This section searches 13 crystals of space group P4/mmm that contain oxygen for one with a density of states near the Fermi level of 0.087 states/eV per atom. A deviation of 0.020 states/eV per atom is allowed. Each candidate is calculated separately with PBE in the unnamed plane-wave code.

The next table shows one value per candidate. It is the mean nearest-neighbour distance, taken from earlier calculations.

```
candidate  mean nearest-neighbour distance (Å)
SrNb2PbO6                                 2.20
Ba2TaRuO6                                 2.17
SnPbBi2O6                                 2.36
Ba2NbBiO6                                 2.27
Sr2NbSnO6                                 2.21
Ba2TaSbO6                                 2.24
BaLaNi2O6                                 2.09
Ba2TaBiO6                                 2.27
La2AlFeO6                                 2.06
Ca2RuSnO6                                 2.14
LaYV2O6                                   2.08
LiNb2BiO6                                 2.17
ZrNbO4                                    2.18
```

Among crystals of space group P4/mmm that contain oxygen, a larger mean nearest-neighbour distance mostly goes with a lower density of states near the Fermi level. This is known from earlier results. It helps us choose the next candidate. For the first run, I chose Ca2RuSnO6. Its calculated density of states near the Fermi level is 0.291 states/eV per atom. This is too high. The next choice is Sr2NbSnO6, which has a larger mean nearest-neighbour distance of 2.21 Å. Its result is 0.302 states/eV per atom. The rule of thumb did not work for Sr2NbSnO6. Its result moved away from the target. Clearly, the mean nearest-neighbour distance is not the only factor. The search goes on. Since the value is too high, the search moves to a larger mean nearest-neighbour distance. The next candidate is Ba2TaBiO6, with 2.27 Å. It gives 0.088 states/eV per atom. The target of 0.087 states/eV per atom is met within the tolerance. The search over crystals took three runs.